# Finding the biaxial strain in the (111) plane that gives AlP (zinc blende) a target volume per atom

We want the biaxial strain in the (111) plane at which AlP (zinc blende) has a volume per atom of 19.98 Å³, give or take 0.03 Å³. The runs below use PBEsol in Quantum ESPRESSO 7.5. You can't pick an arbitrary value here. Runs are possible only at -2.4, -1.6, -0.8 and 0 %.

A first calculation at 0 % comes out at 20.43 Å³. The value so far is too high. Since stretching a crystal usually gives it more volume, the next setting to try is -0.8 %, and that gives 20.20 Å³. A straight line through the last two runs reaches the target at about -1.57 %. The nearest available setting is -1.6 %, which gives 19.97 Å³. That meets the target within the tolerance, and the search ends here.